This part of the data set records a search for the biaxial strain in the (0001) plane that brings the in-plane stress of ZnO (wurtzite) to 2.182 GPa, to within 0.200 GPa, using calculations with PBEsol in Quantum ESPRESSO. Runs can be carried out at -1, -0.5, +0.5 and +1 % and at no other settings.

The first run, at -1 %, gives -2.107 GPa. The value so far was too low, and since more stretching needs more tensile stress, the search moved to -0.5 %, which gave -1.024 GPa. Drawing a straight line through the two most recent results puts the target at about +0.98 %. The closest setting that can be used is +1 %, which gives 2.128 GPa. With this the search was complete, since the result is within the tolerance.